To find the pressure that gives PtSe2 (CdI2 type) a volume per atom of 18.88 Å³ within 0.02 Å³, I ran a series of LDA calculations with VASP. Only a fixed set of settings could be run, namely 0, 0.5, 1, 1.5 and 2 GPa.

The first run, at 0 GPa, gave 19.34 Å³. It is known that pressure lowers the volume per atom. Because the current value was too high, this pointed to 0.5 GPa as the next setting, and the run there gave 19.20 Å³. According to a linear estimate, the target lies at about 1.64 GPa. The run at 1.5 GPa, as close to this as the settings allow, gave 18.95 Å³. A straight line through the last two runs reaches the target at about 1.78 GPa. The nearest available setting is 2 GPa, and it gave 18.83 Å³. The search ended without a match. The target of 18.88 Å³ falls between the results for the neighbouring settings 1.5 GPa and 2 GPa, but both lie outside the tolerance. I report 2 GPa as the closest, at 18.83 Å³, and linear interpolation places the target near 1.79 GPa.